Here the goal is an ionisation energy of 5.805 eV, to within 0.050 eV, and the candidates are 13 films that contain zinc. Using PBE in SIESTA 5.4.2, we calculate them one at a time. These calculations start from structures that had already been relaxed with another method, PBEsol.

The table below collects the band gap of each candidate, taken from earlier calculations.

| candidate | crystal structure | film | band gap (eV) |
|---|---|---|---|
| MgZn2CdS4(11-20) | P3m1 | 7.8 Å | 2.8 |
| Zn3CdO4(010) | Cm | 5.0 Å | 1.5 |
| Zn4CdSe5(100) | I-4m2 | 4.0 Å | 2.5 |
| ZnBe3O4(110) | Amm2 | 5.1 Å | 3.3 |
| Zn3W3S4O8(001) | – | 7 Å, S at the surface | 1.9 |
| Mg2ZnO3(10-10) | P-3m1 | 5.2 Å | 1.4 |
| ZnS(11-20) | P6_3mc | 9.5 Å | 3.0 |
| Zn2CdHgS4(010) | Cm | 9.9 Å | 1.9 |
| Zn5TeSe2S2(11-20) | R3m | 7.9 Å | 2.4 |
| MgZnHF3(110) | Cmcm | 4.5 Å | 6.3 |
| HfZnO3(11-20) | R3c | 7.9 Å | 3.1 |
| ZnCd2S3(100) | C2 | 12.0 Å | 2.0 |
| Zn5TeSe3S(010) | Imm2 | 4.0 Å | 2.4 |

For films that contain zinc, earlier results show that band gap and ionisation energy tend to rise together: a larger band gap mostly means a higher ionisation energy. We use this to pick the next candidate. The first candidate is Zn3W3S4O8(001), with an ionisation energy of 6.781 eV. That is too high, so the next pick has a smaller band gap: Mg2ZnO3(10-10), at 1.4 eV. It gives 5.533 eV. A linear estimate from the last two results points to a band gap near 1.5 eV. Of those still untested, Zn3CdO4(010) is closest at 1.5 eV, and it comes out at 5.835 eV. With this result, the search is over: this is the crystal we wanted, found after three runs.